## Finding the biaxial strain in the (10-10) plane that gives LaYSc2O6 (P-3m1) a desired density

For LaYSc2O6 (P-3m1), we searched for the biaxial strain in the (10-10) plane that brings the density to 4.686 g/cm³, allowing a deviation of 0.007 g/cm³, using PBE as implemented in VASP 6.6.1. Runs are available at 0, +1, +2 and +3 % and at no other settings.

The first run, at 0 %, gives 4.732 g/cm³. The value so far is too high. Since stretching a crystal usually lowers its density, the next run moved to +1 %, which gave 4.685 g/cm³. This is within the tolerance of the target value, so the search ends here after two runs.